Which of 12 crystals that contain nitrogen has a density of 2.85 g/cm³, to within 0.20 g/cm³? To answer this, the density is calculated with TPSS in VASP 6.6.1 for one candidate at a time. The mean atomic mass of each candidate, already known, is listed in the following table.

```
candidate         mean atomic mass (u)
ZrCrN2 (P-6)                      42.8
TaMoN2 (Pmm2)                     76.2
CrMoN2 (P3m1)                     44.0
Ti2Nb2CN3 (Cmmm)                  41.9
Al2PN (R3m)                       24.7
ScInN2 (P-4m2)                    46.9
TiN (WC type)                     30.9
Zr2NbN3 (P-3m1)                   52.9
Nb4CN3 (Pmm2)                     53.2
MoN (rock salt)                   55.0
Y5InN6 (P2/m)                     53.6
TiNbWN3 (Imm2)                    61.1
```

For crystals that contain nitrogen, earlier results suggest that a higher mean atomic mass usually accompanies a higher density, and the candidates are chosen with this in mind.

The first candidate is TaMoN2, for which the density comes out as 11.99 g/cm³. Since the value exceeds the target, the next candidate should have a lower mean atomic mass. The choice falls on Al2PN (24.7 u), which gives 2.71 g/cm³. This identifies the crystal sought, and the search concludes after two runs.